We screened 11 crystals that contain zirconium for a maximum zone-centre phonon frequency without LO shift of 730 cm⁻¹, within 20 cm⁻¹, by calculating one candidate at a time with r2SCAN in the unnamed plane-wave code.

The following table lists the candidates together with their mean nearest-neighbour distance, taken from earlier calculations.

```
candidate              mean nearest-neighbour distance (Å)
ZrSe2 (I-42d)                                       2.5386
BaZr2PbO6 (Pmm2)                                    2.1878
Zr2HfTiSe8 (I-42m)                                  2.5684
ZrPtSn (half-Heusler)                               2.7616
ZrTiCo2Sb2 (P-4m2)                                  2.5749
BaZrS3 (Pnma)                                       2.6586
Sr2ZrPbO6 (Fm-3m)                                   2.2462
ZrVC2 (P4/mmm)                                      2.2052
ZrAs (P6_3/mmc)                                     2.7063
ZrOs (CsCl type)                                    2.8341
Sr2ZrNbO6 (P4/mmm)                                  2.2013
```

Earlier results for crystals that contain zirconium showed that those with a larger mean nearest-neighbour distance mostly had a lower maximum zone-centre phonon frequency without LO shift. This trend guided the choice of candidates.

First, 260 cm⁻¹ was obtained for ZrAs.

This result was too low, so a crystal with a smaller mean nearest-neighbour distance was taken next: ZrVC2, with 2.2052 Å, gave 729 cm⁻¹.

This crystal was therefore identified as the one sought, and the search ended after two runs.